## Finding a crystal with a given Debye temperature among crystals that contain tin

Our goal is a crystal with a Debye temperature of 850.2 K, allowing 20.0 K either way. There are 11 crystals that contain tin to choose from, and each calculation, done with PET-OMAD-S in UPET 0.3.1, covers one of them. From earlier calculations we already know the volume per atom of every candidate:

```
candidate              volume per atom (Å³)
Si4Ge4SnC (R3m)                       20.09
Sn4TeS3 (R-3m)                        25.31
Si4SnC5 (R3m)                         11.41
SiGe4Sn (P3m1)                        24.09
Mg4Si3SnN8 (R3m)                      11.61
CuAg11Sn4 (Fmm2)                      17.77
LiInSn (half-Heusler)                 24.83
SiGeSnN4 (Cc)                         11.93
Mg8GeSn3 (Pm-3m)                      24.51
Ca2ZrSnS6 (P2_1/c)                    21.59
Cu2GeSnP4 (I-4)                       19.49
```

Earlier results for crystals that contain tin show that those with a larger volume per atom mostly have a lower Debye temperature. We use this to guide the choice.

1. Starting with Mg4Si3SnN8, we get 635.2 K.
2. Since the result is too low, Si4SnC5 comes next. Its volume per atom of 11.41 Å³ is smaller. The calculation gives 846.4 K.

This crystal meets the target, and we have found it after two runs.